**Finding a target effective hole mass among crystals of three elements**

The task is to find, among 8 crystals of three elements, a crystal with an effective hole mass of 0.453 mₑ, give or take 0.090 mₑ. Calculations with HSE06+D3, carried out in VASP, are made for one candidate after another. Before the search begins, it helps to recall the minimum direct gap of each candidate, which earlier calculations have already provided. These values are given in the following table.

```
candidate  structure  minimum direct gap (eV)
InSbS           C2/m                     2.13
InBiSe3          R3m                     1.38
InBiS3           R3m                     1.90
MgH6C2        P2_1/c                     4.89
SeCO             R3m                     5.48
GeH3F         P2_1/c                     7.13
YSiTe3         P-31m                     1.73
InBiTe3          R3m                     1.25
```

Earlier results for crystals of three elements show that those with a larger minimum direct gap mostly have a larger effective hole mass as well. This trend guides the choice of which candidate to try next.

Our first calculation is for InBiSe3, and it returns an effective hole mass of 0.569 mₑ. Because the last value is too high, the next candidate should have a smaller minimum direct gap. InBiTe3, at 1.25 eV, is chosen and yields 0.408 mₑ. This is within the tolerance around the target of 0.453 mₑ, so the crystal sought has been found.